Screening crystals that contain zirconium for a given mean nearest-neighbour distance

The mean nearest-neighbour distance of 12 crystals that contain zirconium is calculated one candidate after another with PBE in CP2K, until one is within 0.030 Å of 1.907 Å. Known values of mean atomic mass for each candidate are given in the table.

| candidate | mean atomic mass (u) |
|---|---|
| ZrHfTi2O8 (I-4) | 41 |
| Zr2TiN3 (P-3m1) | 45 |
| Zr3SiO8 (P2/m) | 36 |
| ZrCoBi (half-Heusler) | 120 |
| SrZrTeO2 (P4/mmm) | 68 |
| Zr2AlP (Pmn2_1) | 60 |
| ZrNbSiGe (Pmm2) | 71 |
| ZrPtPb3O7 (I4mm) | 85 |
| Zr2HfNbN4 (P-6m2) | 64 |
| Zr3HfS8 (C222) | 59 |
| NaLaZr2O6 (I-42m) | 44 |
| ZrHfTiN3 (P3m1) | 60 |

Among crystals that contain zirconium, a higher mean atomic mass has mostly gone together with a larger mean nearest-neighbour distance in earlier results, and the choice was made accordingly.

Starting with Zr2TiN3, the calculated mean nearest-neighbour distance is 2.228 Å.

The result is too high, so a crystal with a lower mean atomic mass is chosen next: ZrHfTi2O8, with 41 u. It gives 1.904 Å.

The search ends here, as this crystal fits the target. In total, two runs were made.